Using VASP with PBEsol, we vary the biaxial strain in the (001) plane for Si2GeSnO8 (Pm) until its band gap comes to 2.277 eV, within 0.030 eV. We can run the calculation at -2, -1, 0, +1 and +2 %, but not at any other setting.

At -2 %, the first result is 2.569 eV. Run one was made at the edge of the available settings. Its value was too high, which leaves settings on one side only. Setting -1 % comes next and gives 2.417 eV. A straight line through the last two runs reaches the target at about -0.1 %. The nearest available setting is 0 %, which gives 2.280 eV. That meets the target of 2.277 eV within the tolerance. The search ends after three runs.